Problem: determine the biaxial strain in the (110) plane that gives Hf2SiSnO8 (I-4m2) a volume per atom of 11.399 Å³ ± 0.020 Å³. Method: PET-OMAD-S, as run in UPET. The admissible settings are -4.5, -3, -1.5 and 0 %, and no values between them are computed.

Starting at -3 %, the calculation gives 11.559 Å³. The current value is too high, and stretching a crystal usually gives it more volume. Accordingly, -4.5 % is chosen next. It gives 11.407 Å³. Since this value is within the tolerance, no further run is needed. In total, the search took two runs.